## Selection of films that contain germanium with a given density of states near the Fermi level

We search 12 films that contain germanium for a density of states near the Fermi level of 0.23 states/eV per atom, within 0.01 states/eV per atom, calculating one candidate at a time with LDA in the unnamed code. The mean nearest-neighbour distance of each candidate, known from earlier calculations, is listed below.

```
candidate           crystal structure                    film  mean nearest-neighbour distance (Å)
TaGeC2(10-10)                  P6_3mc                  14.1 Å                                1.974
GeSn(10-10)                 NiAs type                  10.1 Å                                2.768
TiGe2(100)                       Fddd                   3.7 Å                                2.492
NiPtSiGe(001)                    P2_1                  14.1 Å                                2.320
Ni2SiGe(100)                     P2_1                  13.6 Å                                2.313
TaSiGe(0001)                        –  9 Å, Si at the surface                                2.530
Ta10Ge2As3P5(010)                   –  8 Å, Ge at the surface                                2.503
CaLaGe2(001)                        –  8 Å, La at the surface                                2.787
Si4Ge3C(010)                       Cm                   5.5 Å                                2.131
Si3Ge3Sn2C2(11-20)                R3m                   5.6 Å                                2.125
TaAlGe(0001)                        –  9 Å, Al at the surface                                2.614
Ni4PdSi2Ge(100)                     –  9 Å, Pd at the surface                                2.277
```

For films that contain germanium, earlier results indicate that the density of states near the Fermi level is mostly higher where the mean nearest-neighbour distance is larger. The choice of candidates follows this.

We start with GeSn(10-10), which gives 0.43 states/eV per atom. This is too high, so a crystal with a smaller mean nearest-neighbour distance is next: TiGe2(100), with a mean nearest-neighbour distance of 2.492 Å. It gives 0.72 states/eV per atom. TiGe2(100) does not follow the expected trend: its result moved away from the target. Other factors besides the mean nearest-neighbour distance matter, and further candidates are calculated. Being above the target, this calls for a smaller mean nearest-neighbour distance. TaGeC2(10-10), at 1.974 Å, gives 0.24 states/eV per atom. With a result inside the tolerance, this is the crystal sought, found after three runs.